### Screening of crystals of space group I-42m that contain sulfur for a prescribed effective hole mass

Among 9 crystals of space group I-42m that contain sulfur, a crystal with an effective hole mass of 0.46 mₑ (tolerance 0.04 mₑ) is sought. Each candidate is calculated separately with r2SCAN in VASP. Table: band gap of each candidate, taken from earlier calculations.

| candidate | band gap (eV) |
|---|---|
| CdAg2SiS4 | 1.400 |
| GaCd2AuS4 | 0.770 |
| GaCd2AgS4 | 1.427 |
| GaCd2CuS4 | 0.984 |
| CdCu2SnS4 | 0.314 |
| AlCd2AgS4 | 1.785 |
| Na3AsS4 | 2.717 |
| MgAg2SnS4 | 0.967 |
| Na2SrSiS4 | 3.564 |

Earlier results for crystals of space group I-42m that contain sulfur show that those with a larger band gap mostly have a larger effective hole mass. This guides the choice of candidates.

1. The first candidate is GaCd2AuS4. Its effective hole mass is 0.41 mₑ.
2. Below target. Selecting a larger band gap: MgAg2SnS4, band gap 0.967 eV, result 0.47 mₑ.

The result agrees with the target of 0.46 mₑ within the tolerance. This crystal is therefore the one sought, found after two runs.